## Search over volume per atom for the pressure of TaSb (zinc blende)

The question was at which volume per atom the pressure of TaSb (zinc blende) reached 0.1 GPa, within 0.2 GPa. It was answered with r2SCAN calculations in VASP 6.6.1. Runs were available for 30.487, 31.048, 31.097 and 32.621 Å³, and only for these.

Starting at 31.048 Å³, the calculation returned −1.2 GPa.

The result up to this point was too low, and a smaller volume means a higher pressure. The search accordingly moved to 30.487 Å³, where the value was 0.2 GPa. The result lay within the tolerance of the target, so no further runs were made.